# Finding the share of I replaced by Br at which MgI2 (single layer) reaches a target electron affinity

In this section I look for the share of I replaced by Br that brings the electron affinity of MgI2 (single layer) to 2.644 eV, within 0.004 eV, with calculations done in VASP at the LDA level. Only the settings 0, 37.5, 62.5, 87.5 and 100 % were available for the runs.

I started with a run at 62.5 %, which gives 2.697 eV. Because the value is too high and the direction is not yet known, the next run was made at 0 %, and it gives 2.965 eV. The previous step went the wrong way, and so the next run at 100 %, on the other side, gives 2.642 eV. That is within the tolerance, so this run concluded the search. By interpolating between the runs, exactly 2.644 eV would correspond to a setting of about 98.6 %.